Task for GeSn (I-4m2): tune the pressure until the Fermi velocity hits 13.27 ×10⁵ m/s, within 0.04 ×10⁵ m/s. All runs use LDA in SIESTA 5.4.2. The only settings we can calculate are 0, 2, 4 and 6 GPa.

The run at 0 GPa gives 12.77 ×10⁵ m/s. The first run sits at an end of the available settings and comes out too low. That leaves settings on one side only. Next is 4 GPa, which gives 13.29 ×10⁵ m/s. This meets the target of 13.27 ×10⁵ m/s, so no further runs are needed. We interpolate between runs and find that exactly 13.27 ×10⁵ m/s corresponds to about 3.85 GPa.